Among 12 crystals that contain bismuth, we look for a formation energy of -2.284 eV/atom within 0.090 eV/atom, calculating one candidate after another with MACE-MPA-0+D3(BJ) in MACE. Known values of the volume per atom, from earlier calculations, are as follows:

```
candidate      structure  volume per atom (Å³)
BiSb5Te6            P3m1                31.735
Na2Bi2SO3           Imm2                19.316
LiZr2BiS6           Pmm2                25.512
Al2In2Bi3P          Pmm2                31.110
Ba2ScBiO6            R-3                14.969
YBiSbBrO4         I4/mmm                16.579
Bi3Sb3Te5Se4          Cm                30.634
Bi2Sb6Te6Se5S         Pm                29.244
LuBiS2O           P4/nmm                20.576
Ba2BiSbO6          Fm-3m                16.115
ScPb2BiO6           Pmm2                14.879
ScBiTeO2            I4mm                17.924
```

Candidates are chosen using a trend seen in earlier results for crystals that contain bismuth. Those with a larger volume per atom mostly show a higher formation energy.

Starting with BiSb5Te6, we obtain -0.135 eV/atom. This is too high, so the next candidate has a smaller volume per atom: YBiSbBrO4, with 16.579 Å³. It gives -2.276 eV/atom. That meets the target of -2.284 eV/atom within the tolerance. The search ends here, after two runs.